Which of these 10 crystals of space group I-42m has a mean nearest-neighbour distance of 2.4065 Å? We accept anything within 0.0200 Å and check candidates one by one with r2SCAN calculations in VASP.

The mean atomic mass is known for each crystal on the list:

<table>
<tr><th>candidate</th><th>mean atomic mass (u)</th></tr>
<tr><td>KScRu2O6</td><td>38.2</td></tr>
<tr><td>ZrAl2PbO6</td><td>44.8</td></tr>
<tr><td>In2CdSnP4</td><td>73.1</td></tr>
<tr><td>LaLuSc2O6</td><td>50.0</td></tr>
<tr><td>Al2GaInSb4</td><td>90.7</td></tr>
<tr><td>GaAgHg2Se4</td><td>111.8</td></tr>
<tr><td>Cu2HgCl4</td><td>67.1</td></tr>
<tr><td>LiCu2SbS4</td><td>48.0</td></tr>
<tr><td>MgGa2SiAs4</td><td>61.4</td></tr>
<tr><td>BaNbAl2O6</td><td>38.0</td></tr>
</table>

Earlier results give a useful rule for crystals of space group I-42m: where the mean atomic mass is higher, the mean nearest-neighbour distance is mostly larger as well. We let this guide the choice.

1. We start with KScRu2O6, and its mean nearest-neighbour distance comes out as 2.0361 Å.
2. As the result falls short of the target, In2CdSnP4, with a higher mean atomic mass of 73.1 u, is calculated next and gives 2.5370 Å.
3. Linearly, the last two results point to a mean atomic mass near 64.0 u. The closest candidate still open is MgGa2SiAs4 at 61.4 u, which gives 2.4146 Å.

So this crystal is the one we wanted, and we are done.